The aim is to locate the biaxial strain in the (11-20) plane for which the volume per atom of InGaZnO4 (R3m) comes to 11.881 Å³ within 0.020 Å³, using MACE-MPA-0 in MACE. Only -3, -2, -1 and 0 % are available as settings for the runs.

A first calculation at 0 % comes out at 12.208 Å³. The value so far is too high, and since stretching a crystal usually gives it more volume, the next setting to try is -2 %, which gives 11.983 Å³. A straight line through the last two runs reaches the target at about -2.9 %. The nearest available setting is -3 %, which gives 11.878 Å³. That meets the target within the tolerance, so we can stop here.